Search among crystals that contain silicon for a target effective electron mass

Among 15 crystals that contain silicon, a crystal with an effective electron mass of 0.33 mₑ, within 0.02 mₑ, is sought. Each effective electron mass comes from a GLLB-SC calculation in GPAW, done one candidate after another. Before these calculations, all structures were relaxed with PBE. For the candidates, earlier calculations provide the band gap listed here.

```
candidate     structure  band gap (eV)
Si5Ge6Sn          P-4m2           0.59
SiGe3O8              C2           6.57
HfSiGeN4         P2_1/m           3.90
HfSi7C8            P3m1           1.82
ScAlSi2O7            C2           8.15
Si3GeO8           P-4m2           8.18
ZrSi5C6            P3m1           1.56
HfSi4C5              Cm           2.42
SiO2             rutile           8.23
Si2GeO6            C222           7.81
Si3Ge3SnC            Cm           0.45
HfSiGeN4             Pm           3.64
HfSi2Ge2SnN8         Pm           3.21
SiGeN2O            P2_1           5.86
ZrSi5N8              Pm           4.61
```

For crystals that contain silicon, earlier results indicate that the effective electron mass is mostly larger where the band gap is larger, which informs the choice of candidate. Starting with SiO2, the effective electron mass comes out as 0.44 mₑ. Since the result is too high, SiGe3O8 is chosen for its smaller band gap (6.57 eV). It gives 0.59 mₑ. Contrary to the rule of thumb, the value for SiGe3O8 is further from the target, so more than band gap matters. The search proceeds. Since the result is too high, HfSi2Ge2SnN8 is chosen for its smaller band gap (3.21 eV). It gives 0.33 mₑ. With the target of 0.33 mₑ met within the tolerance, this crystal is the one that was looked for.